For Cu4Ag3Pt (Pmm2), we look for the biaxial strain in the (100) plane that gives a density of 11.484 g/cm³ within 0.005 g/cm³. The density is calculated with PBEsol, using VASP. The available settings are 0, +0.5, +1 and +1.5 %. Values between them cannot be run.

The first run, at +0.5 %, gives 11.546 g/cm³. At this point the result is too high. It is known that stretching a crystal usually lowers its density. Applying this, the next setting is +1.5 %, and the run gives 11.484 g/cm³. The result meets the target of 11.484 g/cm³ within the tolerance. The search stops here.